Which of 11 crystals of space group P-42m has a minimum direct gap of 1.475 eV, within 0.060 eV? To find out, I calculated the minimum direct gap for one candidate at a time. I used PBEsol in the unnamed code.

Earlier calculations provide the formation energy of all candidates. These values are listed below.

```json
[
  {"candidate": "ScAl2InN4", "formation energy (eV/atom)": -1.08},
  {"candidate": "Si14GeSn", "formation energy (eV/atom)": 0.04},
  {"candidate": "HfTi3O8", "formation energy (eV/atom)": -3.14},
  {"candidate": "Al2InBN4", "formation energy (eV/atom)": -0.75},
  {"candidate": "LiTaCu2Se4", "formation energy (eV/atom)": -0.64},
  {"candidate": "ZnAl2Te4", "formation energy (eV/atom)": -0.40},
  {"candidate": "YAl2InN4", "formation energy (eV/atom)": -0.98},
  {"candidate": "HfSn3O8", "formation energy (eV/atom)": -2.08},
  {"candidate": "Al2CdTe4", "formation energy (eV/atom)": -0.39},
  {"candidate": "CaAl2Te4", "formation energy (eV/atom)": -0.63},
  {"candidate": "Al2HgTe4", "formation energy (eV/atom)": -0.33}
]
```

The choice of candidate follows earlier results. For crystals of space group P-42m, the minimum direct gap mostly falls as the formation energy rises.

The first candidate is Al2InBN4. Its minimum direct gap comes out as 1.981 eV. The last result is above the target. So I looked for a higher formation energy. Si14GeSn has a formation energy of 0.04 eV/atom and gives 0.202 eV. The last two results define a straight line. On this line, the target lies at a formation energy of about -0.53 eV/atom. The next candidate is CaAl2Te4, with -0.63 eV/atom. It gives 1.430 eV. The search ends with CaAl2Te4. Its value of 1.430 eV meets the target.